## GaAlSb2 (Cm) with the share of Sb replaced by As varied to match a required formation energy

Using SevenNet-0+D3(BJ) in SevenNet 0.13.0, we searched for the share of Sb replaced by As at which the formation energy of GaAlSb2 (Cm) equalled -0.15 eV/atom within 0.01 eV/atom. Runs could be carried out only at 0, 25, 50, 75 and 100 %, so the search was restricted to these settings.

A first run was made at 50 %. It gave -0.24 eV/atom. The value was too low. Since one run could not tell us the direction, we tried 75 % next and obtained -0.31 eV/atom.

The linear estimate from the last two runs was about 18 %. The closest setting available was 25 %, and it gave -0.15 eV/atom. With the result inside the tolerance around the target of -0.15 eV/atom, the search finished after three runs.